**The electron affinity of films with (010) faces and the choice of a candidate**

Which of 16 films with (010) faces has an electron affinity of 3.9 eV, within 0.1 eV? The electron affinity is calculated with WC in SIESTA, one candidate at a time. Structural relaxation had been carried out earlier with PBEsol, not with the method of these calculations.

The table below lists the band gap for each candidate, taken from earlier calculations.

| candidate | crystal structure | film | band gap (eV) |
|---|---|---|---|
| ZnSb(010) | Pbca | 7.7 Å | 0.58 |
| Ba2LaNbO6(010) | C2/m | 12.1 Å | 3.01 |
| Al3Ga2InAs6(010) | Cm | 12.2 Å | 0.93 |
| LaYO3(010) | P2_1/m | 7.5 Å | 3.44 |
| ZrTiO4(010) | P2_1/m | 7.2 Å | 3.22 |
| Si5Ge(010) | Imm2 | 11.6 Å, H-capped | 0.87 |
| Li4SiGeO6(010) | Cm | 9.5 Å | 4.16 |
| TiPdSi2(010) | Pmc2_1 | 4.8 Å | 0.19 |
| AlIn2As3(010) | Imm2 | 12.6 Å | 1.04 |
| ZnCdHgTe3(010) | Imm2 | 9.0 Å | 1.39 |
| LaY2ScO6(010) | – | 8 Å, Sc at the surface | 3.05 |
| AlHO2(010) | Pnma | 5.7 Å | 4.46 |
| La2ScInO6(010) | P2_1/c | 11.7 Å | 2.93 |
| ZnCd3Se3S(010) | Cm | 8.3 Å | 1.92 |
| TiGeO4(010) | Cmmm | 6.4 Å | 1.76 |
| SiC(010) | Cm | 5.9 Å | 0.25 |

The choice is guided by earlier results for films with (010) faces: in these, a larger band gap mostly accompanies a smaller electron affinity.

The search begins with Al3Ga2InAs6(010). Its electron affinity is calculated as 4.2 eV.

The result exceeds the target, so the search turns to a larger band gap. With ZnCdHgTe3(010), whose band gap is 1.39 eV, the value is 3.7 eV.

The last two results, joined by a straight line, point to a band gap near 1.21 eV. The closest remaining candidate, AlIn2As3(010) (1.04 eV), gives 3.9 eV.

This matches the target of 3.9 eV within the tolerance, so the search is complete.